### Maximum zone-centre phonon frequency without LO shift among crystals of space group R3m that contain arsenic

Which of these 8 crystals of space group R3m that contain arsenic reaches a maximum zone-centre phonon frequency without LO shift of 620.6 cm⁻¹? A miss of up to 7.0 cm⁻¹ is allowed. We compute the maximum zone-centre phonon frequency without LO shift of one candidate after another, using PBE in VASP.

Each candidate's mean nearest-neighbour distance is already known from earlier work. Here they are.

```
candidate	mean nearest-neighbour distance (Å)
Al2Ga2Sb3As	2.6153
GaBAs2	2.1963
AlAuAsBr	2.4167
GaIn4Sb3As2	2.7284
Al4SbAs2P	2.4736
AlIn4As3P2	2.5722
GaAlAs2	2.4843
Ga2SbAs	2.5429
```

For crystals of space group R3m that contain arsenic, earlier results link mean nearest-neighbour distance and maximum zone-centre phonon frequency without LO shift. Where the mean nearest-neighbour distance is larger, the maximum zone-centre phonon frequency without LO shift is mostly lower. That steers the search.

The first candidate is Al4SbAs2P. Its maximum zone-centre phonon frequency without LO shift comes out at 422.6 cm⁻¹. The value falls short. We choose GaBAs2 next, since its mean nearest-neighbour distance, 2.1963 Å, is smaller. It gives 624.2 cm⁻¹. That is the crystal we wanted. It took two runs.